This search looks for the strain along [0001] under uniaxial stress that brings the mean nearest-neighbour distance of NbN (WC type) to 2.238 Å, to within 0.001 Å, using r2SCAN in the unnamed plane-wave code. Runs are available at -1, -0.5, 0, +0.5 and +1 % and at no other settings.

The search begins at 0 %, where the result is 2.231 Å.

It is known that stretching a crystal usually moves its atoms apart. Since the value found so far is too low, the search shifts accordingly to +1 %, where the result is 2.238 Å. The result sits close enough to the target to count as a hit, and the search finishes after two runs.